### Dependence of the Fermi velocity of In2CuAg (Pmm2) on the pressure

To find the pressure for which the Fermi velocity of In2CuAg (Pmm2) is 9.54 ×10⁵ m/s (within 0.03 ×10⁵ m/s), I ran a series of WC calculations in GPAW. All calculations used structures that had previously been relaxed with r2SCAN. Only 0, 4, 8 and 16 GPa can be used as settings.

I started at 0 GPa, which gives 9.18 ×10⁵ m/s.

The value from the first run, taken at an end of the range, was too low. The settings left to try all lie on the same side of it. Of these, 8 GPa is next, with a result of 9.52 ×10⁵ m/s.

That is close enough to the target of 9.54 ×10⁵ m/s, and no further runs were needed.